## Biaxial strain in the (010) plane required for a given density of Si3Ge3N8 (C2)

Target: a density of 4.513 g/cm³ for Si3Ge3N8 (C2), within 0.005 g/cm³. Variable: biaxial strain in the (010) plane. Method: PBE in VASP 6.6.1. For this search, runs are limited to 0, +0.75, +1.5 and +2.25 %.

Starting point: 0 %, with a result of 4.614 g/cm³.

+0.75 % is chosen next because the value so far is too high and stretching a crystal usually lowers its density. It gives 4.582 g/cm³.

A straight line through the two latest results gives about +2.37 %. The nearest setting that can be used is +2.25 %. It gives 4.516 g/cm³.

This is within the tolerance of the target, and the search stops after three runs.